Target: a density of states near the Fermi level of 0.163 states/eV per atom, within 0.020 states/eV per atom, among 15 crystals that contain tantalum. Each candidate is calculated separately with rev-vdW-DF2 in VASP 6.6.1. These runs start from structures that PBE had already relaxed.

For reference, the mean atomic mass of each candidate, known beforehand:

| candidate | structure | mean atomic mass (u) |
|---|---|---|
| Zr3Ta3Sn4 | Amm2 | 129.1 |
| HfTa2NbSi4 | Pmm2 | 93.2 |
| TaVRe2 | P2/m | 151.1 |
| Zr3Ta3Ga4 | Amm2 | 109.5 |
| ScTaN2 | P6_3/mmc | 63.5 |
| Zr3Ta3Pb4 | Amm2 | 164.5 |
| TaMoN2 | R-3m | 76.2 |
| TaAl3 | I4/mmm | 65.5 |
| ZrTaCN | P3m1 | 74.5 |
| TaNbAsP | Imm2 | 94.9 |
| Ta2NbSi6 | C222 | 69.3 |
| HfTiTa2Si4 | Pmm2 | 87.6 |
| Ta2CoMo | Heusler | 129.2 |
| TaNiSi2 | Pmn2_1 | 74.0 |
| TiTa2C3 | P-3m1 | 74.3 |

Earlier results for crystals that contain tantalum show that those with a higher mean atomic mass mostly have a higher density of states near the Fermi level as well. That guides which candidate to try.

1. The first run is for Zr3Ta3Sn4: 0.418 states/eV per atom.
2. The result is above the target, so the next candidate should have a lower mean atomic mass. HfTa2NbSi4 has 93.2 u and comes out at 0.467 states/eV per atom.
3. Against the rule of thumb, HfTa2NbSi4 moved away from the target. Mean atomic mass is a guide, not the whole story. To bring the value down, the next pick had a lower mean atomic mass. It was TaAl3, whose mean atomic mass was 65.5 u, and the result was 0.161 states/eV per atom.

This result fits, so this crystal is the answer and the search ends.